### Searching crystals that contain chlorine for a given band gap

Question: which of 12 crystals that contain chlorine has a band gap of 4.797 eV, within 0.200 eV? We calculate the band gap with r2SCAN in VASP, one candidate at a time.

Earlier calculations give the formation energy for each candidate, as follows.

| candidate | structure | formation energy (eV/atom) |
|---|---|---|
| Na3BrCl2 | P-6m2 | -1.9799 |
| CsCl | rock salt | -2.2317 |
| NaSr2AsCl2 | P-6m2 | -1.8515 |
| Cu2HgCl4 | I-42m | -0.6273 |
| CsKCl2 | Cmcm | -2.1872 |
| La3BiCl4O4 | I4mm | -3.0284 |
| NaLiSn4Cl10 | I422 | -1.2879 |
| CsRbTl2Cl6 | F-43m | -1.5159 |
| K2TaCl6 | Fm-3m | -1.8437 |
| Tl3BiCl6 | Fm-3m | -1.0872 |
| SnPbBiSbCl2O4 | Amm2 | -1.4325 |
| K2LiScCl6 | Fm-3m | -2.3134 |

Earlier results for crystals that contain chlorine show that those with a higher formation energy mostly have a smaller band gap. That guides the choice here.

1. We start with Tl3BiCl6, which gives 1.847 eV.
2. Below target. Next is CsKCl2, with a lower formation energy of -2.1872 eV/atom. Result: 5.207 eV.
3. A linear estimate puts the required formation energy at about -2.0530 eV/atom. Among the remaining crystals Na3BrCl2, at -1.9799 eV/atom, is nearest. Its result is 4.697 eV.

This is the crystal that was sought, with a value matching 4.797 eV.